**The volume per atom of SiGe3O8 (Immm) as a function of biaxial strain in the (001) plane**

The aim was to find the biaxial strain in the (001) plane at which SiGe3O8 (Immm) has a volume per atom of 9.5 Å³, to within 0.1 Å³, using PBEsol calculations in GPAW 26.7.0. Calculations are available only at -3, -1.5, 0, +1.5 and +3 %, so the answer is limited to these settings.

At 0 %, the starting point, the result is 9.1 Å³.

So far the result is too low. Because stretching a crystal usually gives it more volume, the search continued with +3 % and obtained 9.6 Å³. The result falls within the tolerance, so no further runs are needed. In total the search took two runs.